Candidates among crystals of space group C2/m that contain germanium for a chosen Young's modulus

The search covers 10 crystals of space group C2/m that contain germanium, and ends when a candidate with a Young's modulus of 146 GPa, within 10 GPa, is found. Each PET-OMat-S calculation is done in UPET.

The volume per atom of each candidate, known from earlier calculations, is listed below.

| candidate | volume per atom (Å³) |
|---|---|
| W3Si4Ge2 | 14.25 |
| Pt6Si3Ge | 15.57 |
| HfGeN2 | 12.92 |
| Ge3Sn2S5 | 22.21 |
| Ge4Sn3S7 | 22.28 |
| Ti2SiGe | 15.49 |
| Pt6SiGe3 | 16.20 |
| W3MoSi6Ge2 | 14.07 |
| GeSn4PbTe6 | 32.36 |
| Ge3C | 17.33 |

The choice is guided by earlier results for crystals of space group C2/m that contain germanium: in these, the Young's modulus is mostly lower where the volume per atom is larger. The search starts with HfGeN2, which gives 178 GPa. As the result is too high, the search moves to a larger volume per atom, choosing W3MoSi6Ge2 (14.07 Å³). This gives 358 GPa. Contrary to the rule of thumb, W3MoSi6Ge2 takes the value further from the target. Evidently the volume per atom is not the only factor. As the result is too high, the search moves to a larger volume per atom, choosing Ge4Sn3S7 (22.28 Å³). This gives 75 GPa. A linear estimate from the last two results points to a volume per atom of roughly 20.22 Å³. The closest remaining candidate is Ge3Sn2S5, at 22.21 Å³, which gives 74 GPa. Ge3Sn2S5 goes against the expected trend, moving the result away from the target. Other factors besides the volume per atom must matter. As the result is too low, the search moves to a smaller volume per atom, choosing Ge3C (17.33 Å³). This gives 152 GPa. That matches the target of 146 GPa, and the search stops after five runs.